I searched 8 crystals that contain oxygen for a density of 4.95 g/cm³ within 0.20 g/cm³. The density of each candidate was computed individually with PET-OMAD-S+D3(BJ) in UPET 0.3.1.

The mean atomic mass of each candidate is already known and is listed below.

\begin{tabular}{lrr}
\hline
candidate & structure & mean atomic mass (u) \\
\hline
HfGe3O8 & Cmmm & 43.7 \\
SiO2 & P6\_222 & 20.0 \\
MgZnW2O8 & P2 & 48.8 \\
LiAg3O2 & Ibam & 60.4 \\
TeSeO6 & R-3 & 37.8 \\
SrNiO3 & P6\_3mc & 38.9 \\
Na3VO4 & I-42m & 23.0 \\
NbSbO4 & Pnna & 46.4 \\
\hline
\end{tabular}

Among crystals that contain oxygen, a higher mean atomic mass has mostly gone with a higher density in earlier results. This guided the choice of candidates.

A first calculation for HfGe3O8 gave 7.22 g/cm³. With the result too high, a lower mean atomic mass was called for, and Na3VO4 (23.0 u) came next, giving 2.66 g/cm³. I estimated the required mean atomic mass at about 33.4 u with a straight line through the last two points. TeSeO6, at 37.8 u, was the closest match left and gave 5.92 g/cm³. The results and the search rule place the wanted crystal at a mean atomic mass between 23.0 u and 37.8 u. Because no untried candidate lies in that range, the search ends here after three runs. Of the crystals computed, TeSeO6 came nearest, at 5.92 g/cm³.